## Searching crystals that contain zinc for a target Young's modulus

Looking among 11 crystals that contain zinc for a Young's modulus of 286.54 GPa within 9.00 GPa. Young's modulus is calculated for one candidate at a time, with r2SCAN+rVV10 in the unnamed plane-wave code. Each candidate already has a calculated formation energy, listed below.

| candidate | structure | formation energy (eV/atom) |
|---|---|---|
| ZnCoS2 | P-4m2 | -0.5411 |
| Mg3ZnO4 | R-3m | -2.6650 |
| MgZnSn2O6 | R3 | -2.0854 |
| MgZnCd2S2O2 | Amm2 | -1.3771 |
| Mg2Zn3CdSe3S3 | P31m | -1.0580 |
| Zn2TeSe | P3m1 | -0.6422 |
| ZnBe3Te2SeS | Cm | -0.6869 |
| ZnBe3TeSe2S | Cm | -0.8106 |
| Mg3ZnO4 | P4/mmm | -2.6664 |
| MgZn3Cd2Se3S3 | P31m | -0.9251 |
| MgZnGe2O6 | R3 | -2.1192 |

Earlier results for crystals that contain zinc show that those with a higher formation energy mostly have a lower Young's modulus. This guides the choice. The first candidate, Mg2Zn3CdSe3S3, gives 60.21 GPa. That is too low, so the next candidate has a lower formation energy: Mg3ZnO4 (P4/mmm), with -2.6664 eV/atom. It gives 294.40 GPa. This is the crystal sought, found after two runs.